A search over biaxial strain in the (0001) plane for a given band gap in ScInO3 (R32)

We want to find the biaxial strain in the (0001) plane at which ScInO3 (R32) has a band gap of 3.01 eV, within 0.02 eV. The runs are done with PBEsol, using VASP 6.6.1. We should keep in mind that runs can only be made at the following settings: -4.5, -3, -1.5 and 0 %.

The first run, at 0 %, gives 2.84 eV. The first run used a setting at one end of the available range, and its value came out too low. Only settings on one side remain, so the next run uses -1.5 %. It gives 3.01 eV. With this the target of 3.01 eV is reached within the tolerance, and the search ends after two runs.